Among 11 crystals of space group I4/mmm, one with a Debye temperature of 270.92 K within 20.00 K is searched for. Each candidate is calculated in turn with PET-OMat-S using UPET.

Known values of the mean atomic mass for all candidates are as follows.

| candidate | mean atomic mass (u) |
|---|---|
| Zr4HfTi2WN8 | 58 |
| InCuAu2 | 143 |
| FeCo8Se4S4 | 57 |
| Rb5Cd2As3 | 88 |
| ZrH2 | 31 |
| Nb4CrN5 | 49 |
| Nb7Ru | 94 |
| Cd2Pt10AsP | 163 |
| Sc2TiS4Cl2 | 37 |
| TiW2 | 139 |
| Ni2Pd | 75 |

Earlier results for crystals of space group I4/mmm show that those with a higher mean atomic mass mostly have a lower Debye temperature. This is used to guide the choice of candidates.

First, Zr4HfTi2WN8 is calculated. Its Debye temperature is 579.55 K.

The result is too high. Cd2Pt10AsP, whose mean atomic mass is higher at 163 u, follows and gives 232.78 K.

From a straight line through the two latest results, a mean atomic mass of about 151 u is expected. Of the remaining crystals, InCuAu2 (143 u) is nearest, giving 125.24 K.

The result for InCuAu2 moved away from the target, against the rule of thumb, so the mean atomic mass is not all that counts. The search is continued. Since the value is too low, Nb7Ru is calculated next for its lower mean atomic mass of 94 u. The result is 271.68 K.

The search ends with Nb7Ru, whose value of 271.68 K meets the target of 270.92 K after four runs.